This exercise looks for a band gap of 2.739 eV, within 0.100 eV, among 12 crystals that contain gallium. Candidates are run one after the other with WC in GPAW 26.7.0. Known values of the formation energy from earlier calculations are given for all candidates in the table below.

```
candidate           formation energy (eV/atom)
GaIn3Sb2As2 (Cm)                         -0.14
GaB3P4 (P-43m)                           -0.20
BaZrGa2O6 (P4/mmm)                       -2.26
Al3GaAs2N2 (P-4m2)                       -0.43
YGaO3 (R-3c)                             -2.75
YGa2InO6 (R3)                            -2.21
ScAlGa2N4 (P3m1)                         -1.01
GaIn2As3 (Imm2)                          -0.23
YAlGa2N4 (P-42m)                         -0.86
ScGa2InO6 (R3)                           -2.23
GaPt2Re (Heusler)                         0.18
ScGaN2 (P4/mmm)                          -1.03
```

Within crystals that contain gallium, earlier results show that the band gap is mostly smaller when the formation energy is higher. Candidates are chosen with this in mind.

The first candidate is GaIn3Sb2As2. Its band gap comes out as 0.000 eV. Since the value is below the target, the next choice is ScGa2InO6, whose formation energy is lower at -2.23 eV/atom. The result is 2.725 eV. The search ends with this crystal, which meets the target after two runs.